The task is to find, among 8 crystals that contain niobium, a crystal whose formation energy is -0.762 eV/atom to within 0.030 eV/atom. The formation energy is computed with PET-OMAD-S in UPET, one crystal after another. For each candidate we already have the mean atomic mass, which is shown here.

| candidate | structure | mean atomic mass (u) |
|---|---|---|
| Zr2Ti3Nb | P-6m2 | 69.8 |
| NbVN2 | Pmm2 | 43.0 |
| NbMoCN | P3m1 | 53.7 |
| NbAs2 | C2/m | 80.9 |
| Ti2Ta2NbC5 | Imm2 | 61.1 |
| NbWSiGe | Pmm2 | 94.4 |
| Nb3B2 | P4/mbm | 60.1 |
| NbWC | P3m1 | 96.3 |

For crystals that contain niobium, earlier results suggest a simple rule: a higher mean atomic mass usually means a higher formation energy. We let this rule steer the search.

The first calculation, for NbVN2, gives -1.314 eV/atom. As the value falls short of the target, the next candidate is chosen with a higher mean atomic mass. This is Zr2Ti3Nb (69.8 u), which yields 0.096 eV/atom. From the last two results, a linear estimate gives a mean atomic mass of about 53.5 u. Among the crystals not yet calculated, NbMoCN is closest with 53.7 u. Its result is -0.696 eV/atom. The search ends here without a match. From the results so far and the rule we used to guide the search, the crystal we want should have a mean atomic mass between 43.0 u and 53.7 u, but none of the untried candidates falls in that range. The closest result was that of NbMoCN, at -0.696 eV/atom.